**Finding the number of layers at which WS2 (P6_3/mmc) reaches a target band gap**

We determine at what number of layers the band gap of WS2 (P6_3/mmc) comes to 1.756 eV within a tolerance of 0.040 eV. The calculations are carried out with HSE06@PBE in GPAW 26.7.0. All calculations start from crystal structures that had been relaxed beforehand with rev-vdW-DF2. Only the settings 1, 2, 3 and 4 layers are admissible in the runs, which means that the search proceeds over these values alone.

The first run, at 1 layer, gives 2.412 eV.

The extreme setting used in the first run produced a value that was too high, which leaves only one side of the range open. The run with 2 layers follows and gives 1.974 eV.

Moving on in the same direction, as the last step did not go far enough, we calculate at 4 layers and obtain 1.640 eV.

Because the runs at 2 layers and 4 layers fall on either side of the target, the next calculation is placed at 3 layers, between them, and yields 1.737 eV.

The target of 1.756 eV is thus met within the tolerance, which concludes the search.

The complete sequence of runs, from the first to the last, is given in the following table.

```
layers  band gap (eV)
1               2.412
2               1.974
4               1.640
3               1.737
```